## Target maximum zone-centre phonon frequency without LO shift among crystals with the half-Heusler structure

Among 15 crystals with the half-Heusler structure, we search for one with a maximum zone-centre phonon frequency without LO shift of 159 cm⁻¹, within 8 cm⁻¹. Candidates are calculated one at a time with PBEsol in VASP 6.6.1. Earlier calculations provide the volumes per atom below for the candidates.

\begin{tabular}{lr}
\hline
candidate & volume per atom (Å³) \\
\hline
InCuGe & 19.6 \\
VCoSi & 12.9 \\
TaFeSb & 17.0 \\
CeSeO & 20.1 \\
MgCuSn & 19.4 \\
ScNiAs & 15.9 \\
LaOF & 15.4 \\
AlCoRu & 15.0 \\
NbRuP & 16.1 \\
AlCuRu & 14.7 \\
ScNiSb & 18.3 \\
VRuSb & 17.8 \\
VFeP & 12.3 \\
TiPdSi & 16.3 \\
InAuPd & 20.3 \\
\hline
\end{tabular}

In crystals with the half-Heusler structure, earlier results link a larger volume per atom mostly to a lower maximum zone-centre phonon frequency without LO shift. This trend guides which candidate comes next. ScNiSb comes first and gives 247 cm⁻¹. The value is above the target. A candidate with a larger volume per atom, CeSeO at 20.1 Å³, gives 229 cm⁻¹. The result is too high. Next is InAuPd, whose volume per atom is larger (20.3 Å³), giving 162 cm⁻¹. This lies within tolerance, so this crystal is the one sought.